Finding the biaxial strain in the (100) plane at which Al2Ru (Fddd) has the in-plane stress we want

The goal is an in-plane stress of 4.020 GPa for Al2Ru (Fddd), within 0.400 GPa. We look for the biaxial strain in the (100) plane that gives it. The runs use r2SCAN in VASP 6.6.1. Nothing between the listed points is computed. The available settings are -1, -0.5, +0.5 and +1 %.

We start at -0.5 %. The result is -2.131 GPa. Right now we are too low. From physics, more stretching needs more tensile stress. So the next run should use +1 %. That run gives 3.988 GPa. This meets the target 4.020 GPa within the tolerance. No more runs are needed.